Finding the strain along [001] under uniaxial stress that gives GaInO3 (Cm) the wanted uniaxial stress

Task: find the strain along [001] under uniaxial stress at which the uniaxial stress of GaInO3 (Cm) reaches 1.7 GPa, within 0.3 GPa. We answer this with r2SCAN calculations in the unnamed code. Pick the setting from this list: -1.6, -0.8, +0.8 and +1.6 %. Other values cannot be run.

First we calculate at +0.8 %. This gives 1.2 GPa. So far the result is too low. We use a known fact here: more stretching needs more tensile stress. This points to +1.6 %, which gives 2.5 GPa. The target 1.7 GPa lies between the results for +0.8 % and +1.6 %. These two settings are neighbours. Neither result is within the tolerance. The closest is +0.8 %, with 1.2 GPa. A straight line between the two results reaches the target at about +1.11 %.